# Search among crystals that contain mercury for a target Debye temperature

The question was which of 11 crystals that contain mercury came to a Debye temperature of 194.73 K, within 2.00 K. Candidates were calculated one after the other with r2SCAN in GPAW 26.7.0. Earlier calculations had given the mean nearest-neighbour distance for every candidate. These values are listed below.

<table>
<tr><th>candidate</th><th>structure</th><th>mean nearest-neighbour distance (Å)</th></tr>
<tr><td>AlCuHg2Se4</td><td>I-4</td><td>2.48</td></tr>
<tr><td>HgSe</td><td>wurtzite</td><td>2.68</td></tr>
<tr><td>Cu2HgBr4</td><td>I-42m</td><td>2.49</td></tr>
<tr><td>CsHgCl3</td><td>cubic perovskite</td><td>2.89</td></tr>
<tr><td>HgCdTe2</td><td>P3m1</td><td>2.84</td></tr>
<tr><td>ZnCdHgSe3</td><td>P3m1</td><td>2.56</td></tr>
<tr><td>ZnCdHgS3</td><td>P3m1</td><td>2.44</td></tr>
<tr><td>ZnCdHgTe3</td><td>P3m1</td><td>2.74</td></tr>
<tr><td>Zn2HgTe2S</td><td>P3m1</td><td>2.53</td></tr>
<tr><td>Zn2HgTe2Se</td><td>I-4m2</td><td>2.60</td></tr>
<tr><td>ZnCdHg2SeS3</td><td>Pmm2</td><td>2.47</td></tr>
</table>

The next candidate was chosen using earlier results for crystals that contain mercury, in which a larger mean nearest-neighbour distance mostly came with a lower Debye temperature.

1. Run 1 was on HgSe. The Debye temperature came to 140.10 K.
2. To bring the value up toward the target, a smaller mean nearest-neighbour distance was tried: ZnCdHgS3, at 2.44 Å, which gave 217.14 K.
3. From a straight line through the last two points, the target lay at a mean nearest-neighbour distance of about 2.51 Å. Cu2HgBr4, at 2.49 Å, was the closest match left, and it gave 116.60 K.
4. Fitting a straight line to the last two results pointed to a mean nearest-neighbour distance of about 2.45 Å. Next was ZnCdHg2SeS3, with 2.47 Å, the nearest available. Result: 194.19 K.

The value fell within the tolerance, so the search ended with this crystal.